## A crystal with a set minimum direct gap among crystals that contain nitrogen

The task is to find a crystal with a minimum direct gap of 2.82 eV, within 0.10 eV, among 10 crystals that contain nitrogen. Calculations run one by one with vdW-DF-cx in SIESTA. Structures come from an earlier relaxation with rev-vdW-DF2. Already available for all candidates: the mean atomic mass.

| candidate | structure | mean atomic mass (u) |
|---|---|---|
| Al3B5N8 | Pmm2 | 15.44 |
| In3B5N8 | Pmm2 | 31.91 |
| B8SbN7 | Fmm2 | 19.14 |
| Sc3B5N8 | Pmm2 | 18.81 |
| Al3InB2N6 | P3m1 | 25.12 |
| GaB3As2N2 | Pmm2 | 35.00 |
| AlBN2 | P3m1 | 16.45 |
| ScBN2 | P3m1 | 20.95 |
| ScB3N4 | Pm | 16.68 |
| AlB3N4 | Pm | 14.43 |

Guide for this search: among crystals that contain nitrogen, those with a higher mean atomic mass mostly have a smaller minimum direct gap. This comes from earlier results.

1. First: GaB3As2N2. Result: 0.47 eV.
2. The result is below the target. ScBN2 has a lower mean atomic mass (20.95 u) and is tried next. It gives 2.31 eV.
3. The two latest results on a straight line point to a mean atomic mass near 17.06 u. Of the remaining crystals, ScB3N4 is closest, with 16.68 u. It gives 0.89 eV.
4. The result for ScB3N4 moved away from the target, against the rule of thumb. The mean atomic mass is not all that counts. The search goes on. As the result falls short of the target, the next candidate should have a lower mean atomic mass. Al3B5N8, with 15.44 u, gives 2.96 eV.
5. Drawing a straight line through the last two results gives a mean atomic mass of about 15.52 u. AlBN2, at 16.45 u, is the nearest candidate left. Its result is 2.76 eV.

This crystal fits. The search is complete after five runs.